Which of 12 titanium vacancies has a defect formation energy of 14.562 eV, within 0.500 eV? The defect formation energy is calculated for one candidate at a time with r2SCAN in VASP 6.6.1. Previous calculations give the following outward shifts of the neighbours for the candidates.

| candidate | crystal structure | defect | mean outward shift of neighbours (Å) |
|---|---|---|---|
| Ti5CN4 | C2/m | Ti vacancy (next to 1 C and 5 N), cell of 29 atoms | 0.082 |
| Hf2Ti2CN3 | R3m | Ti vacancy (next to 3 C and 3 N), cell of 31 atoms | 0.092 |
| HfTiS4 | Pc | Ti vacancy, cell of 23 atoms | 0.190 |
| Ti3CN2 | I4/mmm | Ti vacancy (next to 4 C and 2 N), cell of 29 atoms | 0.053 |
| Ti2TaNbAl12 | Pmmm | Ti vacancy, cell of 31 atoms | -0.012 |
| TiSiO4 | C2/m | Ti vacancy, cell of 35 atoms | 0.214 |
| HfTi3C2N2 | P4/mmm | Ti vacancy (next to 2 C and 4 N), cell of 31 atoms | 0.122 |
| Mg2TiSiO6 | R3 | Ti vacancy, cell of 39 atoms | 0.171 |
| HfTiO4 | Pmc2_1 | Ti vacancy, cell of 23 atoms | 0.368 |
| TiTaCN | R3m | Ti vacancy, cell of 27 atoms | 0.075 |
| TiZn2O4 | P4_322 | Ti vacancy, cell of 27 atoms | 0.264 |
| Ti | hcp | Ti vacancy, cell of 35 atoms | -0.016 |

For titanium vacancies, previous results indicate that the defect formation energy is mostly higher where the outward shift of the neighbours is larger. The choice of candidates is guided accordingly. The search starts with the Ti vacancy in HfTiS4, and the result is 6.785 eV. The result is too low, so a crystal with a larger outward shift of the neighbours is taken next: the Ti vacancy in HfTiO4, with an outward shift of the neighbours of 0.368 Å. It gives 16.396 eV. The value lies above the target. Moving to a smaller outward shift of the neighbours, the next choice is the Ti vacancy in TiZn2O4 (outward shift of the neighbours: 0.264 Å), with the result 14.534 eV. This candidate satisfies the target within the tolerance, which completes the search after three runs.